Which of these 12 crystals that contain scandium has a band gap of 1.265 eV, to within 0.200 eV? We work through them one at a time with r2SCAN+rVV10 in VASP 6.6.1. Keep in mind that the geometries were taken from a PBEsol relaxation done beforehand. For every candidate we already know the mean atomic mass. It is listed below.

\begin{tabular}{lrr}
\hline
candidate & structure & mean atomic mass (u) \\
\hline
ScFeBi2O6 & R3 & 61.48 \\
ScAlGaN3 & Imm2 & 30.61 \\
Sc2CuAgCl8 & P-4 & 45.41 \\
Sc2AlIn2N5 & R3m & 41.66 \\
ScNb2 & P6\_3/mmc & 76.92 \\
LiScNbBiO6 & Pm & 44.98 \\
ScAlGaInO6 & R3 & 35.25 \\
KScHf2O6 & Amm2 & 53.70 \\
ScTaGa2As2 & F222 & 85.87 \\
Y2ScInN4 & R3m & 49.20 \\
ScAl2GaO6 & Cm & 26.46 \\
ScPO4 & I4\_1/amd & 23.32 \\
\hline
\end{tabular}

Among crystals that contain scandium, a higher mean atomic mass mostly goes with a smaller band gap, according to earlier results. This tells us where to look first.

The first candidate is ScAlGaN3. Its band gap comes out as 2.119 eV. The result is above the target. We move to a higher mean atomic mass and pick Sc2AlIn2N5 (41.66 u), which gives 1.418 eV. This is within the tolerance, so the search ends with this crystal after two runs.